Which of 10 crystals of space group Ama2 has a formation energy of -2.3060 eV/atom, within 0.0900 eV/atom? We calculate the formation energy candidate by candidate with PBEsol in VASP. Earlier calculations give the mean nearest-neighbour distance for every candidate, as the following table shows.

```
candidate     mean nearest-neighbour distance (Å)
In2PbO4                                     2.080
In2CuAgS4                                   2.340
Mn2FeSn                                     2.482
TaW3                                        2.603
Al2Ga2SbAs2P                                2.446
MgAg2GeTe4                                  2.666
ZnBePb2As4                                  2.392
MgZnSn2As4                                  2.499
La2YNbO7                                    2.109
CaCO3                                       1.502
```

Among crystals of space group Ama2, a larger mean nearest-neighbour distance mostly goes with a higher formation energy, according to earlier results. We use this to pick the next candidate.

We begin with TaW3 and find 0.0515 eV/atom. Since the result is too high, we go to a smaller mean nearest-neighbour distance: In2PbO4, at 2.080 Å, gives -1.3384 eV/atom. The result lies above the target. We move to a smaller mean nearest-neighbour distance and choose CaCO3 (1.502 Å), which yields -2.3163 eV/atom. For CaCO3 the value is -2.3163 eV/atom, close enough to -2.3060 eV/atom. The search takes three runs.